For Ga2InBN4 (Cm), runs with PBEsol in VASP search for the pressure that brings the lattice parameter c to 5.25 Å, within 0.01 Å. At settings other than 0, 5, 10 and 20 GPa, no runs can be done.

The search begins at 0 GPa, with a result of 5.42 Å. It is known that pressure usually shortens the lattice parameters. With the current value too high, that points to 10 GPa, and the run there gives 5.33 Å.

From the last two results, a straight line suggests roughly 18.9 GPa. The nearest choice is 20 GPa, which gives 5.26 Å. This falls within the tolerance, so the search for 5.25 Å ends with three runs.